We seek the biaxial strain in the (001) plane for which the c-axis Drude plasma energy of Rh (fcc) equals 10.149 eV within 0.020 eV. The calculations are done with r2SCAN using the unnamed plane-wave code. Runs were possible only at the settings -1.5, -0.75, +0.75 and +1.5 %.

A first calculation at +0.75 % returns 10.279 eV. This is too high. One run does not show which direction to go, so a second run is made at -1.5 %. It gives 10.591 eV. A linear estimate from the last two points puts the target near +1.69 %. We run at +1.5 %, the closest setting available. The result is 10.155 eV. The result falls within the tolerance. In total, the search took three runs.